Using r2SCAN in the unnamed plane-wave code, I looked for the share of B replaced by C at which the lattice parameter c of Nb3B2 (P4/mbm) equals 3.259 Å to within 0.010 Å. Only the following settings could be computed: 0, 25, 50, 75 and 100 %.

The first calculation, at 50 %, comes out at 3.282 Å. Too high, but a single run does not show which way the value moves. A second run at 75 % gives 3.226 Å. The search finishes without a match. The target of 3.259 Å falls between the results for the neighbouring settings 50 % and 75 %, yet both miss it by more than the tolerance. I would pick 50 %, at 3.282 Å, as the closest, and a straight line between the two results crosses the target at roughly 60 %.